**Tuning the lattice parameter c of BaTaTe3 (P6_3/mmc) by pressure**

Target: a lattice parameter c of 6.037 Å for BaTaTe3 (P6_3/mmc), within 0.007 Å. Calculations with PBEsol in GPAW 26.7.0 search over pressure. The search is limited to runs at 0, 1.5, 3 and 4.5 GPa.

At 0 GPa, the result is 6.084 Å. The value so far is too high. Since pressure usually shortens the lattice parameters, the next run uses 1.5 GPa, which gives 6.033 Å. That meets the target of 6.037 Å within tolerance. The search stops here, after two runs.